Adjustment of share of Cd replaced by Mg to set the density of CdS (zinc blende)

This section finds, by PET-OMat-S calculations in UPET 0.3.1, the share of Cd replaced by Mg at which the density of CdS (zinc blende) comes within 0.10 g/cm³ of 1.98 g/cm³. Calculations are available only at 0, 25, 50, 75 and 100 %.

The search begins at 0 % with a result of 4.59 g/cm³.

The value from the first run, taken at the outermost setting, was too high. This left one side of the range open, and 50 % was tried next, with the result 3.39 g/cm³.

The value moved toward the target without reaching it, so the setting is taken further, to 75 %. Result: 2.73 g/cm³.

Since the change was in the right sense but too small, 100 % is tried next, giving 2.03 g/cm³.

This satisfies the tolerance for the target value 1.98 g/cm³, and the search ends after four runs.